At which strain along [001] under uniaxial stress does Cu2HgSnSe4 (I-42m) reach a volume per atom of 24.92 Å³, within 0.02 Å³? This is determined by calculations with r2SCAN in GPAW. The permitted settings are 0, +1.5, +3 and +4.5 %. No other values can be requested.

At 0 %, the first calculation yields 24.80 Å³.

Value so far: too low. Physically, stretching a crystal usually gives it more volume. The search therefore moves to +1.5 %, with the result 24.87 Å³.

Fitting a straight line to the last two results puts the target near +2.6 %. The run at +3 %, the closest available setting, gives 24.95 Å³.

The search ends without a match. The target 24.92 Å³ lies between the results for the adjacent settings +1.5 % and +3 %, and both are outside the tolerance. +3 % comes closest (24.95 Å³). A straight line between the two results gives about +2.4 %.